This search looks for the biaxial strain in the (010) plane at which Lu2CoRu5B4 (Cmmm) reaches a density of 10.88 g/cm³, within 0.02 g/cm³. I ran the calculations with PBEsol in VASP 6.6.1. The available settings are limited to -1, 0, +1 and +2 %, and I have no runs at any other value.

I started at 0 % and obtained 10.75 g/cm³.

So far the result is too low. It is known that stretching a crystal usually lowers its density. On that basis I continued with -1 %, which gave 10.87 g/cm³.

The result lies within the tolerance of the target, so no further runs are needed.